To find the pressure at which Se2C (P4_2/mnm) has a minimum direct gap of 3.44 eV (within 0.05 eV), I ran a series of r2SCAN0 calculations with VASP 6.6.1. The geometries used here come from an earlier relaxation with HSE06+D3. Only 0, 1, 2, 3 and 4 GPa are available as settings for the runs.

The first run, at 0 GPa, gives 4.17 eV. The first run used the setting at the very end of the range, and its result was too high, so the search continued with the settings on the only side left, beginning with 1 GPa. It gave 3.71 eV. A linear estimate from the last two results points to roughly 1.6 GPa. Running at 2 GPa, the nearest setting to that, gives 3.47 eV. The result is within the tolerance, which ends the search after three runs.